Using optB88-vdW in CP2K 2026.2, the maximum zone-centre phonon frequency without LO shift is calculated for candidates from a set of 9 crystals of space group P-3m1, one after another, until one reaches 218.0 cm⁻¹ within 7.0 cm⁻¹. Values of the volume per atom for the candidates are known from earlier calculations and are collected below.

```
candidate,volume per atom (Å³)
TiTaN2,10.387
Y2Ge2Te5,32.154
HfSnSe4,26.489
Zr3HfSe8,25.813
GaInS2,24.713
Al2Ge2Te5,28.612
SrCa2As2,30.504
MoSeS,19.791
GeSn2Te2Se,30.555
```

The choice is guided by earlier results for crystals of space group P-3m1, in which a larger volume per atom was mostly accompanied by a lower maximum zone-centre phonon frequency without LO shift.

Starting with Al2Ge2Te5, the search obtains a maximum zone-centre phonon frequency without LO shift of 278.7 cm⁻¹.

The result lies above the target, so the search turns to GeSn2Te2Se, whose volume per atom of 30.555 Å³ is larger. Its calculated value is 148.2 cm⁻¹.

A straight line fitted to the previous two results reaches the target at a volume per atom of about 29.516 Å³. Of those not yet calculated, SrCa2As2 (30.504 Å³) comes nearest and yields 213.7 cm⁻¹.

Since this result is within the tolerance of the target value, the search among the candidates is complete.